Screening of crystals of space group Pmmm for a target shear modulus

The shear modulus of 11 crystals of space group Pmmm is computed candidate by candidate at the PET-OMat-S level in UPET 0.3.1 until a value of 168 GPa within 4 GPa is obtained.

Below, the candidates are given with the mean nearest-neighbour distance known from earlier calculations.

| candidate | mean nearest-neighbour distance (Å) |
|---|---|
| Al8Ni6CuPt | 2.514 |
| TiNbSiGe | 2.607 |
| Mn2Al4NiHg | 2.619 |
| TiTaCu2 | 2.702 |
| Cr3FeC4 | 2.020 |
| Li2Al3Ga | 2.576 |
| Ti2AlSb | 2.831 |
| ZrTiSi2 | 2.697 |
| CrFePt2 | 2.662 |
| Fe2Ni3Ru3 | 2.562 |
| CoNiCuPt | 2.593 |

Candidates are selected on the basis that, for crystals of space group Pmmm, earlier results mostly link a larger mean nearest-neighbour distance with a lower shear modulus. The first candidate, TiTaCu2, yields a shear modulus of 40 GPa. The value falls short of the target, so a candidate with a smaller mean nearest-neighbour distance is chosen. For Cr3FeC4 (2.020 Å), 168 GPa is obtained. This crystal is therefore the one sought, and the search was ended after two runs.